### Screening of crystals of space group I4/mmm by mean nearest-neighbour distance

Candidates: 10 crystals of space group I4/mmm. Wanted: a mean nearest-neighbour distance of 2.94 Å, tolerance 0.03 Å. The mean nearest-neighbour distance is computed candidate by candidate with PET-OMat-S in UPET.

The mean atomic mass is already known for every candidate:

\begin{tabular}{lr}
\hline
candidate & mean atomic mass (u) \\
\hline
CaN2 & 23 \\
MnAlPd2 & 74 \\
Li3AuCl4 & 45 \\
Ag5Au4 & 147 \\
HfCuGe & 105 \\
Pt3W & 192 \\
SrAl2Ga2 & 56 \\
Hf2Ag & 155 \\
BaAg2S2 & 83 \\
K2NiF4 & 30 \\
\hline
\end{tabular}

Earlier results for crystals of space group I4/mmm show a trend. Those with a higher mean atomic mass mostly have a larger mean nearest-neighbour distance. This guides the choice of the next candidate.

Starting candidate: SrAl2Ga2, with 2.77 Å.

The value is too low, so the search moves to a higher mean atomic mass. BaAg2S2 has 83 u, and its result is 2.83 Å.

A straight line through the last two results puts the target at a mean atomic mass of about 132 u. Ag5Au4 comes nearest among those left, at 147 u. It gives 2.92 Å.

The target was 2.94 Å. This crystal meets it. No further candidates are needed.